Calculations with PBE, run in GPAW 26.7.0, are used to locate the biaxial strain in the (100) plane at which the band gap of Mg3AsP (Cmme) comes to 0.60 eV, with a tolerance of 0.01 eV. Calculations are available at -3, -2, -1 and 0 % and at no other settings.

At -2 %, the starting point, the result is 0.68 eV. With only one value, and that one above the target, the direction of the next step is not yet known. A run at -3 % is therefore added, giving 0.71 eV.

The linear estimate from the last two runs is about +0.7 %, and the nearest available setting, 0 %, yields 0.53 eV. According to a straight line through the two most recent results, the target lies at about -1.2 %. Since the nearest setting available is -1 %, the next run is made there and gives 0.60 eV. With this result inside the tolerance, the search stops here, having taken four runs.